# Screening crystals of space group Cm for a target volume per atom

The aim is to find which of 14 crystals of space group Cm has a volume per atom of 14.236 Å³, within 0.800 Å³. The volume per atom is calculated with PBE in the unnamed plane-wave code, one candidate at a time.

Each candidate's mean atomic mass, which is already available, is given in the table below.

| candidate | mean atomic mass (u) |
|---|---|
| Sc5Al11N16 | 23.3 |
| Si2B3 | 17.7 |
| Sn2Te | 121.7 |
| InGe3O3 | 54.4 |
| Sr3HfBi | 130.1 |
| TaPtGe4 | 111.1 |
| B3As | 26.8 |
| HfIn4SiO6 | 63.5 |
| Be3Br | 26.7 |
| GeSb2Te4 | 118.1 |
| CuOs | 126.9 |
| Zn2Ga3Si3N8 | 33.5 |
| Ta2SN4 | 64.3 |
| Mg5As | 32.7 |

Earlier results for crystals of space group Cm show that those with a higher mean atomic mass mostly have a larger volume per atom. This trend guides the choice of the next candidate.

Starting with GeSb2Te4, we obtain 32.289 Å³.

Since the last result is too high, Be3Br is chosen next for its lower mean atomic mass of 26.7 u. The calculation gives 15.483 Å³.

A straight line through the last two results puts the target at a mean atomic mass of about 19.9 u. Of the crystals left, Si2B3 comes nearest (17.7 u), and it gives 10.569 Å³.

Joining the last two results with a straight line points to a mean atomic mass of about 24.4 u. Among those still untried, Sc5Al11N16 (23.3 u) is nearest, and its result is 11.778 Å³.

What the results and the search rule suggest is a crystal with a mean atomic mass from 23.3 u to 26.7 u. No candidate that has not yet been tried lies in that interval. The search is therefore closed after four runs without a match, and the closest value reached was that of Be3Br, at 15.483 Å³.